Goal of this search: a volume per atom of 10.66 Å³ for Ta3Si3C5 (Cm), with a tolerance of 0.04 Å³. The setting varied is share of Si replaced by Al. Calculations use PBEsol in GPAW 26.7.0. Only a limited set of settings is available. It consists of 0, 33.3, 66.7 and 100 %.

At 100 %, the first run gives 11.21 Å³.

At the end of the range, the first run gave a value that is too high. That leaves settings on one side only. Next is 33.3 %, which gives 10.64 Å³. It meets the tolerance. In total the search took two runs.